rev-vdW-DF2 calculations in VASP are used to find the biaxial strain in the (001) plane at which the band gap of Ge4Se3S (Pm) equals 0.946 eV to within 0.020 eV. Runs are available at -1, -0.5, 0, +0.5 and +1 % and at no other settings.

We begin at 0 % and obtain 0.758 eV.

The result is lower than wanted. Which way to move is not yet known from one run, so the next calculation is at -0.5 %. It gives 0.664 eV.

Drawing a straight line through the last two points puts the target near +1.00 %. We run the closest available setting, +1 %, and obtain 0.950 eV.

With this result inside the tolerance, we stop after three runs.